Screening crystals of space group Pa-3 for a target longitudinal speed of sound

The task is to identify, among 8 crystals of space group Pa-3, one with a longitudinal speed of sound of 5.1 km/s within 0.1 km/s. Calculations with PBE+D3(BJ) in VASP are carried out for one candidate at a time.

For each candidate, the volume per atom has been determined in earlier calculations. These values are as follows.

| candidate | volume per atom (Å³) |
|---|---|
| NiTe2 | 21.081 |
| HfSe2 | 23.263 |
| RuSe2 | 17.455 |
| ZrSe2 | 23.762 |
| ZrTe2 | 29.416 |
| PtAs2 | 17.928 |
| HfS2 | 20.161 |
| TiS2 | 17.420 |

Within crystals of space group Pa-3, earlier results suggest that the longitudinal speed of sound is mostly lower where the volume per atom is larger. The candidates are chosen with this in mind. The first candidate is TiS2, whose longitudinal speed of sound comes out as 6.7 km/s. As the value is too high, the search moved to a larger volume per atom, taking ZrSe2 (23.762 Å³). The outcome was 4.6 km/s. A linear estimate from the last two results suggests a volume per atom of roughly 22.252 Å³. The closest remaining candidate is HfSe2, with 23.263 Å³, whose calculation yielded 4.1 km/s. The result for HfSe2 did not follow the rule of thumb and moved away from the target. The volume per atom is therefore not the sole determinant, and the search continues. Since the value falls short of the target, the next candidate was chosen with a smaller volume per atom. This is HfS2, at 20.161 Å³, and the result was 5.0 km/s. This identifies the crystal sought, and no further candidates need to be examined.